Runs with PBEsol in VASP 6.6.1 are used to determine the pressure at which InBSbP (R3m) has a lattice parameter c of 19.5782 Å, within 0.0200 Å. The settings open to calculation are limited to 0, 1.5, 3 and 6 GPa.

Starting at 1.5 GPa, the result is 19.4875 Å. At this stage the result is too low. It is known that pressure usually shortens the lattice parameters, so the search moved to 0 GPa, which gave 19.5865 Å.

The result is within the tolerance, and no further runs are needed. An interpolation between the runs puts the point of exactly 19.5782 Å at roughly 0.13 GPa.